## Screening crystals of space group P-4m2 that contain germanium for a chosen shear modulus

Runs with PBEsol in the unnamed code are used to find a crystal with a shear modulus of 92.90 GPa, within 3.00 GPa. There are 12 crystals of space group P-4m2 that contain germanium to choose from, and they are calculated one at a time. The formation energy of each candidate is known from earlier calculations. The table lists these values.

| candidate | formation energy (eV/atom) |
|---|---|
| NiPd2RuGe2 | -0.33 |
| Hf2SiGeSe2 | -1.05 |
| GeSn2C | 0.63 |
| Zr2NiPtGe2 | -0.92 |
| Nb5MnGe2 | -0.31 |
| Ge3Pb | 0.19 |
| Hf2SiGeS2 | -1.21 |
| GePb2C | 1.03 |
| Ti2Pt2SiGe | -0.94 |
| Ge3Sn | 0.04 |
| WGeC2 | 0.71 |
| SiGe3 | 0.01 |

Within crystals of space group P-4m2 that contain germanium, the shear modulus is mostly lower where the formation energy is higher. This rule from earlier results directs the search.

The search starts with NiPd2RuGe2. The result is 43.01 GPa.

The value is below the target. The next candidate should have a lower formation energy. Hf2SiGeS2 has -1.21 eV/atom, and it gives 94.69 GPa.

The result matches the target of 92.90 GPa within the tolerance. The search ends with this crystal.